Search over strain along [100] under uniaxial stress for a chosen maximum zone-centre phonon frequency without LO shift of LiBeAs (P4/nmm)

This entry records a search over strain along [100] under uniaxial stress for LiBeAs (P4/nmm). The target is a maximum zone-centre phonon frequency without LO shift of 554.5 cm⁻¹, within 0.5 cm⁻¹, and each run is a PET-OMat-S calculation in UPET 0.3.1. The available runs cover -2, -1, 0, +1 and +2 % and nothing in between.

The first run, at 0 %, gives 552.6 cm⁻¹. Since the result is too low and one point gives no direction, I add a run at -2 %. It gives 556.0 cm⁻¹. Drawing a straight line through the last two results puts the target at about -1.1 %. At -1 %, the nearest setting I can use, the result is 554.3 cm⁻¹. That is close enough, so no further runs were needed.

Below is the full set of runs mentioned above, from first to last.

```
strain (%),"max. phonon at Γ, no LO shift (cm⁻¹)"
0,552.6
-2,556.0
-1,554.3
```